The in-plane stress of TiNbN2 (P4/mmm) should come to 4.2 GPa, within 1.0 GPa. Calculations in GPAW with PBE show at which biaxial strain in the (001) plane this happens. Runs are possible only at -1.5, -0.75, +0.75 and +1.5 %.

The first run, at -0.75 %, gives -5.1 GPa. The value so far is too low. Since more stretching needs more tensile stress, the next run uses +1.5 %. It gives 9.7 GPa.

The linear estimate from the last two runs is about +0.66 %. We run at +0.75 %, the closest available setting, and get 4.9 GPa. This meets the target of 4.2 GPa within the tolerance, and the search stops.